The aim is to find the biaxial strain in the (10-10) plane at which LiMg (WC type) has a maximum zone-centre phonon frequency without LO shift of 310.0 cm⁻¹, within 1.0 cm⁻¹. The runs use PBE in VASP 6.6.1. The possible settings are -1.5, -0.75, 0, +0.75 and +1.5 %. Values between them were not calculated.

The first run, at -0.75 %, gives 313.4 cm⁻¹. The value is too high. With only one run, the direction is unclear. A run at +0.75 % gives 298.1 cm⁻¹.

The results at -0.75 % and +0.75 % lie on either side of the target. So 0 % is tried next. It gives 306.3 cm⁻¹. Between the neighbouring settings -0.75 % and 0 %, the result crosses the target of 310.0 cm⁻¹. Both results remain outside the tolerance. Of the two, -0.75 % comes closest, with 313.4 cm⁻¹. By a straight line, the target would be reached at about -0.39 %.

The runs are collected in the table below. They are listed in the order in which they were carried out.

| strain (%) | max. phonon at Γ, no LO shift (cm⁻¹) |
|---|---|
| -0.75 | 313.4 |
| 0.75 | 298.1 |
| 0 | 306.3 |